The aim of this search is the strain along [010] under uniaxial stress that brings the band gap of SrSnO3 (Imma) to 3.166 eV within 0.010 eV. All runs use G0W0@PBEsol in VASP. I did not relax the structures in this step. They come from an earlier relaxation with HSE06. For this question I am limited to the settings 0, +1.2, +2.4 and +3.6 %, and I cannot place runs between them.

I started at 0 %, which gives 3.434 eV. Since the first value, taken at one end of the available settings, was too high, the remaining candidates all lie on a single side. Next comes +1.2 %, and it gives 3.340 eV. On a linear estimate through the last two runs, the target lies at about +3.4 %. I used +3.6 %, the nearest available, and obtained 3.167 eV. That result, 3.167 eV at +3.6 %, is close enough to 3.166 eV, and the search ends here after three runs.